Searching crystals that contain tin for a target volume per atom

To find a crystal with a volume per atom of 18.927 Å³ (tolerance 0.700 Å³) among 9 crystals that contain tin, we calculated candidates individually with PBE in ABINIT. The table below lists the known mean atomic mass of each candidate.

| candidate | mean atomic mass (u) |
|---|---|
| Cs2SnPbBr6 (P4/mmm) | 107.1 |
| Si2SnO6 (C2) | 30.1 |
| GeSn3O8 (Immm) | 46.4 |
| LiMgAuSn (F-43m) | 86.7 |
| Ag2PdSn (Heusler) | 110.2 |
| Ba2SrSn3O9 (P4/mmm) | 57.5 |
| SiSn3O8 (Immm) | 42.7 |
| Sn2Pb2TeSeS2 (Pmm2) | 115.3 |
| Si2GeSnO8 (Immm) | 31.3 |

The choice of the next candidate was based on earlier results for crystals that contain tin, in which a higher mean atomic mass mostly accompanies a larger volume per atom.

Starting with Sn2Pb2TeSeS2, we obtain a volume per atom of 30.064 Å³. Being too high, the value calls for a lower mean atomic mass. For LiMgAuSn, with 86.7 u, the result is 18.861 Å³. With this result within the tolerance, the crystal meets the target of 18.927 Å³, and no further candidates were examined.